We want to know at which pressure the volume per atom of CsLuBr2Cl2 (R3m) comes to 33.0 Å³, allowing a deviation of 0.1 Å³. Calculations with r2SCAN in VASP give the answer. Calculations are available at 0, 0.5, 1, 1.5 and 2 GPa and at no other settings.

A first calculation at 0 GPa yields 33.7 Å³. At this point the value is too high. It is known that pressure lowers the volume per atom, so the search moves to 0.5 GPa. The result there is 33.0 Å³. This is within the tolerance, so the search ends after two runs.